Matching a desired ionisation energy within films with (11-20) faces

Among 10 films with (11-20) faces, we look for one with an ionisation energy of 4.89 eV within 0.06 eV. The ionisation energy is calculated for one candidate at a time with PBE in CP2K 2026.2. The structures were not relaxed with the method used here but with PBEsol. Earlier calculations provide the band gap for every candidate. The following table collects these values.

```
candidate	crystal structure	film	band gap (eV)
GaAlAs2(11-20)	P3m1	8.0 Å	1.581
Al2AsP(11-20)	P3m1	11.8 Å	1.614
Sc3AlN4(11-20)	R-3m	7.8 Å	0.211
AlInSbN(11-20)	P3m1	3.9 Å	1.540
ScAgS2(11-20)	R3m	3.7 Å	1.999
Si2Ge5C(11-20)	P3m1	9.4 Å	0.171
Al2O3(11-20)	R-3	4.8 Å	3.547
Cd5Se2S3(11-20)	R3m	4.2 Å	2.120
Pb3TeSeS(11-20)	P3m1	4.3 Å	1.535
In3As2N(11-20)	P3m1	4.0 Å	1.470
```

The choice of candidates is guided by earlier results for films with (11-20) faces. In these, the ionisation energy is mostly higher when the band gap is larger.

Starting with Pb3TeSeS(11-20), the result is 4.79 eV.

Since the value is too low, Al2AsP(11-20) is taken next for its larger band gap of 1.614 eV. The result is 5.55 eV.

The result is above the target. A smaller band gap is chosen next: AlInSbN(11-20), with 1.540 eV, which gives 5.05 eV.

By the search rule and the results so far, the wanted crystal should have a band gap from 1.535 eV to 1.540 eV. Among the untried candidates, none has a band gap in this range. The search therefore ends here. The closest result is 4.79 eV, obtained for Pb3TeSeS(11-20).